Looking among crystals of space group Cm for a given effective electron mass

I look among 10 crystals of space group Cm for one with an effective electron mass of 0.40 mₑ, to within 0.01 mₑ. Each candidate is calculated in turn with PBEsol in VASP.

From earlier calculations I already have the band gap of each candidate:

<table>
<tr><th>candidate</th><th>band gap (eV)</th></tr>
<tr><td>Hg2PbTe2Se</td><td>0.41</td></tr>
<tr><td>Al4InSb2P3</td><td>0.84</td></tr>
<tr><td>MgHf2ZnAl8N12</td><td>3.41</td></tr>
<tr><td>Al3GaSe6</td><td>1.05</td></tr>
<tr><td>Al5GaP3N3</td><td>0.34</td></tr>
<tr><td>Sc2GaIn2N5</td><td>1.65</td></tr>
<tr><td>Lu2HfSiO7</td><td>4.33</td></tr>
<tr><td>AlGaIn2As3P</td><td>0.45</td></tr>
<tr><td>Mg5Te3Se2</td><td>2.10</td></tr>
<tr><td>Mg2ZnCd2O5</td><td>0.82</td></tr>
</table>

I go by a trend from earlier results for crystals of space group Cm: the ones with a larger band gap mostly also have a larger effective electron mass. For Hg2PbTe2Se, the first candidate, the effective electron mass is 0.16 mₑ. Too low, so next a crystal with a larger band gap: MgHf2ZnAl8N12, at 3.41 eV. It gives 0.40 mₑ. This is the crystal sought. Search finished after two runs.